The aim was to find the pressure at which the mean nearest-neighbour distance of Zn2SeS (R3m) reached 2.340 Å, within 0.002 Å. This was determined by calculations with r2SCAN in GPAW. No settings other than 0, 1.5, 3 and 4.5 GPa could be used for the runs.

The initial setting was 0 GPa, for which 2.356 Å was obtained.

The current value was too high, and because pressure usually brings the atoms closer together, the search turned to the side this implied. At 1.5 GPa the result was 2.341 Å.

The value was within the tolerance, so the search concluded after two runs.